At which strain along [110] under uniaxial stress does the volume per atom of SiC (zinc blende) reach 10.507 Å³, within 0.007 Å³? Calculations with EDIP in LAMMPS answer this. Only the values 0, +0.8, +1.6 and +2.4 % can be sampled in the calculations.

The search begins at +0.8 %, which gives 10.424 Å³. The value is too low at this point. We moved to +2.4 %, since stretching a crystal usually gives it more volume. The new value is 10.512 Å³.

This meets the target of 10.507 Å³ within the tolerance. The search ends. Interpolation between the runs gives about +2.309 % for a value of exactly 10.507 Å³.